# Search among crystals that contain caesium for a given refractive index

The question is which of 11 crystals that contain caesium reaches a refractive index of 1.651, with a tolerance of 0.020. Candidates are calculated individually with LDA in Quantum ESPRESSO. The crystal structures were relaxed with PBEsol before these calculations. Earlier calculations provide the minimum direct gap of all candidates. They are collected in the table below.

```json
[
  {"candidate": "CsKH2F4", "structure": "I422", "minimum direct gap (eV)": 6.20},
  {"candidate": "Cs2SiF6", "structure": "Fm-3m", "minimum direct gap (eV)": 7.02},
  {"candidate": "CsN3", "structure": "P4/mmm", "minimum direct gap (eV)": 3.77},
  {"candidate": "Cs2O", "structure": "R-3m", "minimum direct gap (eV)": 1.40},
  {"candidate": "Cs2NaYCl6", "structure": "Fm-3m", "minimum direct gap (eV)": 4.93},
  {"candidate": "Cs3BrCl2", "structure": "P-6m2", "minimum direct gap (eV)": 4.18},
  {"candidate": "CsMgF3", "structure": "cubic perovskite", "minimum direct gap (eV)": 6.76},
  {"candidate": "CsKHCl", "structure": "P4mm", "minimum direct gap (eV)": 3.00},
  {"candidate": "Cs2LiLaCl6", "structure": "Fm-3m", "minimum direct gap (eV)": 4.82},
  {"candidate": "Cs2PtCl6", "structure": "Fm-3m", "minimum direct gap (eV)": 1.87},
  {"candidate": "Cs3AlF6", "structure": "Fm-3m", "minimum direct gap (eV)": 6.31}
]
```

The candidates are crystals that contain caesium. For such crystals that contain caesium, earlier results link a larger minimum direct gap with a lower refractive index in most cases. The choice relies on this link.

The first candidate is Cs2PtCl6, with a refractive index of 1.816.

The result is too high, so the next candidate has a larger minimum direct gap: CsN3, at 3.77 eV. It gives 1.654.

The value falls inside the tolerance. This is the crystal the search was for.